# The biaxial strain in the (001) plane at which ZnCd2WN4 (Pc) reaches a target band gap

The band gap of ZnCd2WN4 (Pc) is to be brought to 1.757 eV, within 0.006 eV, by adjusting the biaxial strain in the (001) plane. Each setting is calculated with r2SCAN using GPAW. Calculations are available only at the following settings: -1.5, -0.75, 0, +0.75 and +1.5 %.

Starting at -0.75 %, the result is 1.788 eV. Too high so far. To find out which way to move, a second run is made at 0 %, and it yields 1.760 eV. As this falls within the tolerance, the search is complete.